We want to find the pressure at which the lattice parameter b of ZnCdSn2O4 (Pmm2) reaches 5.51 Å, within 0.01 Å. To answer this, we run r2SCAN+D3(BJ) calculations in VASP 6.6.1. Only the following settings can be computed: 0, 3, 6 and 9 GPa.

Our starting point is 9 GPa. There the result is 5.40 Å. We know that pressure usually shortens the lattice parameters. With the current value too low, this points to 3 GPa as the next setting, and the run there gives 5.46 Å. By a linear estimate through the last two runs, the target lies near −2.0 GPa. The run at 0 GPa, the nearest available setting, gives 5.51 Å. The result is within the tolerance of the target value, so no further runs are needed. In total the search took three runs.

The following table gathers every run discussed so far, listed in the order in which they were performed.

| pressure (GPa) | b (Å) |
|---|---|
| 9 | 5.40 |
| 3 | 5.46 |
| 0 | 5.51 |